Setting the volume per atom of EuTiO3 (cubic perovskite) by means of biaxial strain in the (110) plane

The target is a volume per atom of 12.002 Å³ for EuTiO3 (cubic perovskite), with a tolerance of 0.040 Å³. The setting varied is the biaxial strain in the (110) plane. Each run uses SevenNet-0 in SevenNet. Calculations are available only at -2.4, -1.2, 0, +1.2 and +2.4 %.

Run 1 is at +1.2 % and gives 12.374 Å³. A result that is too high calls for a change of setting. The change is chosen because stretching a crystal usually gives it more volume. 0 % is taken next. It yields 12.191 Å³. A straight line through the last two runs reaches the target at about -1.2 %. The nearest available setting is -1.2 %. It gives 12.012 Å³. This is within the tolerance. The search ends here.